This search goes through 9 crystals that contain oxygen to find one with a longitudinal speed of sound of 8.0 km/s, within 0.1 km/s. The longitudinal speed of sound is calculated with CHGNet 0.3.0 in the chgnet package, one candidate at a time. To guide the choice, the table below gives the known mean atomic mass for every candidate.

```
candidate,structure,mean atomic mass (u)
CrMoO6,P4/mmm,30
Sr2HfMnO6,P4/mmm,50
TaV3O8,C2/m,38
MgRh2O4,spinel,42
VIr3O6,R3,72
ZnTeO4,P2/c,43
Ti3WPb3O12,R3,60
Mn4ZnO8,C2/m,32
LiTiO2,P4/mmm,22
```

Among crystals that contain oxygen, those with a higher mean atomic mass have mostly shown a lower longitudinal speed of sound in earlier results. That rule guides the choice here.

To start, we calculate TaV3O8 and obtain 6.9 km/s. Because the result is too low, we choose CrMoO6, whose mean atomic mass of 30 u is lower. Its result is 8.0 km/s. This crystal matches the target, which ends the search after two runs.